The question here is at which biaxial strain in the (010) plane the Fermi velocity of TiSi (Cmmm) reaches 4.41 ×10⁵ m/s, within 0.01 ×10⁵ m/s. We answer it with PBEsol calculations in GPAW. Only the settings -1, -0.5, 0, +0.5 and +1 % were available for the runs.

At 0 %, the starting point, the result is 4.39 ×10⁵ m/s. The value is below the target. Since one run alone does not indicate the direction, we try +1 %, which gives 4.51 ×10⁵ m/s. The values at 0 % and +1 % lie on opposite sides of the target, so +0.5 % is chosen next. The result is 4.45 ×10⁵ m/s. Between 0 % and +0.5 % the result passes the target of 4.41 ×10⁵ m/s, but neither of these neighbouring settings lands within the tolerance. The best available result is 4.39 ×10⁵ m/s, from 0 %. Linear interpolation places the target at roughly +0.17 %.